**Finding the strain along [001] under uniaxial stress that gives ZrHfO4 (P-4m2) a chosen band gap**

The question was at which strain along [001] under uniaxial stress the band gap of ZrHfO4 (P-4m2) reached 6.02 eV, within 0.01 eV. We answered it with G0W0@PBE calculations in ABINIT 10.8.3. A prior relaxation with PBEsol supplied the crystal structures. The available settings were 0, +1.2, +2.4 and +3.6 %. No others could be used.

At +2.4 %, the first run gave 5.98 eV. This was too low. With one run only, the direction was unknown. A run at +3.6 % gave 6.02 eV. This was within the tolerance. The search stopped.